We sought the pressure at which the mean nearest-neighbour distance of ZnCuH3 (cubic perovskite) reached 1.8646 Å to within 0.0040 Å, using PBE calculations in VASP. The available runs covered 0, 3, 6 and 12 GPa and no other settings.

We started at 3 GPa, which gave 1.8842 Å.

Because pressure usually brings the atoms closer together, and the value so far was too high, we moved to 12 GPa. It gave 1.8279 Å.

A linear estimate from the last two runs put the target near 6.1 GPa, so we ran at 6 GPa, the closest setting available. It gave 1.8628 Å.

This met the target of 1.8646 Å within the tolerance after three runs in total.